The question was at which biaxial strain in the (11-20) plane the density of CuScO2 (R-3m) would reach 4.45 g/cm³, within 0.01 g/cm³, and we answered it with HSE06 calculations in VASP 6.6.1. Only the settings 0, +1.5, +3 and +4.5 % are admissible for the calculations.

Our first try was at 0 %, which came out at 4.53 g/cm³.
Since stretching a crystal usually lowers its density, and our value was too high, we went to +3 % next. It came out at 4.36 g/cm³.
Joining the last two results with a straight line pointed to about +1.4 % for the target. The run at +1.5 %, the nearest available setting, gave 4.44 g/cm³.
This result was close enough to the target of 4.45 g/cm³, and the search ended after three runs.